We look for a crystal among 13 crystals that contain germanium with a transverse speed of sound of 3.156 km/s, to within 0.080 km/s. Each candidate is calculated separately, using MACE-MPA-0 in MACE. Each candidate's mean atomic mass is known in advance. The values are:

```
candidate       structure  mean atomic mass (u)
NiPtGe               Amm2                108.80
RuWGe2            Heusler                107.54
Pt2SiGe            P2_1/c                122.72
ZrCoSi2Ge2            R3m                 58.60
Fe6Ge2B             P-62m                 54.57
Mg2SiGeAs4            I-4                 56.13
Mo3Si4Ge2            Fmm2                 60.61
Al2Co9Ge           P4/mmm                 54.75
Ge3SnTeSe3         P4/mmm                 87.64
GeSnS2               R-3m                 63.86
Si2GeC              I-42d                 35.20
Hf3Si2Ge2SnO16       Pmm2                 46.32
Ba3Al3Si2Ge           R32                 69.08
```

To choose the next candidate, the workflow relies on earlier results for crystals that contain germanium: in these, a higher mean atomic mass mostly comes with a lower transverse speed of sound. First up is Mg2SiGeAs4, with a result of 2.425 km/s. The result is below the target. We move to a crystal with a lower mean atomic mass, Si2GeC at 35.20 u, and obtain 3.163 km/s. Its result is within the tolerance, so the search stops here with this crystal as the answer.